At which thickness of a film with (110) faces does the minimum direct gap of PbSe (rock salt) come to 1.131 eV, within 0.050 eV? I used PBE calculations in PySCF 2.15.1 to find out. The crystal structures come from an earlier relaxation with PBEsol. The answer has to come from runs at 4.4, 8.7, 13.1 and 17.5 Å, as I cannot run at any other setting.

I started at 4.4 Å, which gives 1.744 eV. At the extreme setting used first, the result was too high. I therefore turned to the remaining side and ran 8.7 Å, which gives 1.125 eV. This is within the tolerance, so I ended the search here.